**Picking one of the crystals that contain sulfur by its density**

Which of 12 crystals that contain sulfur reaches a density of 2.4 g/cm³, within 0.2 g/cm³? We compute candidates one by one using PET-OMat-S in UPET.

Known beforehand for all candidates, the mean atomic mass is:

```
candidate,mean atomic mass (u)
Fe8Te6SeS (Amm2),82.7
MgZnSeS (P4/mmm),50.2
Hg3Te2S (P3m1),148.2
CaMg2Sn2S5 (I4/mmm),48.6
Mg2HgSeS2 (P3m1),65.4
Li2HfNiS4 (P2/m),47.4
VMoS5 (I4mm),43.9
Rb2LiVS4 (Fddd),44.6
MgPb2SeS2 (Imm2),97.0
Sn2Pb2TeS3 (Pmmm),109.4
MgCdS2 (P-4m2),50.2
MgMnSeS (Pmm2),47.6
```

Among crystals that contain sulfur, a higher mean atomic mass mostly goes with a higher density, according to earlier results. The search uses this to pick candidates. Starting candidate Hg3Te2S. Result: 7.3 g/cm³. That is too high, so we move to a crystal with a lower mean atomic mass: CaMg2Sn2S5, at 48.6 u. It gives 3.6 g/cm³. Above target, so a lower mean atomic mass is next: VMoS5 (43.9 u) gives 2.4 g/cm³. That matches 2.4 g/cm³, and the search ends with this crystal after three runs.